Searching among crystals with the wurtzite structure for a given maximum zone-centre phonon frequency without LO shift

Among 11 crystals with the wurtzite structure, the aim is to find one whose maximum zone-centre phonon frequency without LO shift is 176 cm⁻¹, within 20 cm⁻¹. Each candidate is calculated in turn with PBEsol using Quantum ESPRESSO.

The table below lists the bulk modulus of every candidate, taken from earlier calculations.

```
candidate  bulk modulus (GPa)
CdS                     61.26
SiGe                    80.87
ZnS                     79.54
MgS                     57.73
CuBr                    55.86
HgS                     59.69
BeTe                    60.94
GaAs                    69.48
BN                     385.44
CuI                     50.02
AlN                    201.78
```

In earlier results for crystals with the wurtzite structure, bulk modulus and maximum zone-centre phonon frequency without LO shift have mostly risen together, a higher bulk modulus going with a higher maximum zone-centre phonon frequency without LO shift. This helps decide which candidate to try. The first candidate is MgS, with a maximum zone-centre phonon frequency without LO shift of 337 cm⁻¹. That is too high, so a crystal with a lower bulk modulus comes next: CuI, whose bulk modulus is 50.02 GPa. It gives 156 cm⁻¹. With this result the target is met, and the search among the crystals is complete.